The density of Cr3GaO (Pm-3m) depends on the pressure. Runs with vdW-DF-cx in SIESTA 5.4.2 are used to find where it comes to 7.467 g/cm³, within 0.020 g/cm³. Runs can only be done at 0, 5, 10 and 15 GPa. Nothing in between is available.

The first run, at 0 GPa, gives 7.321 g/cm³. So far the result is too low. It is known that pressure raises the density. This points to 5 GPa as the next setting, and it gives 7.467 g/cm³. This lies within the tolerance, and the search ends.